The aim here is to find the share of Al replaced by In at which AlN (wurtzite) attains a mean nearest-neighbour distance of 1.91 Å, to within 0.01 Å. The answer comes from calculations with RPBE, run in Quantum ESPRESSO. Within this study, a crystal can be computed at 0, 25, 50, 75 and 100 % only.

An initial run is made at 50 %, and it gives 1.98 Å.

Too high, then, though one run cannot tell which way to adjust. A second run at 0 % produces 1.91 Å. The result falls within the tolerance, which concludes the search.